InSe (single layer): ionisation energy against biaxial strain in its plane

The question is what biaxial strain in its plane brings the ionisation energy of InSe (single layer) to 5.940 eV, give or take 0.007 eV. It is settled by PBE calculations in VASP. Runs are possible only at 0, +1, +2 and +3 %.

A first run is made at +2 %. It gives 5.843 eV. That is too low, and one run does not show which way to go. A second run at +1 % gives 5.887 eV. A straight line through the last two runs reaches the target at about -0.2 %. The nearest available setting, 0 %, gives 5.936 eV. That is within the tolerance, so the search ends here.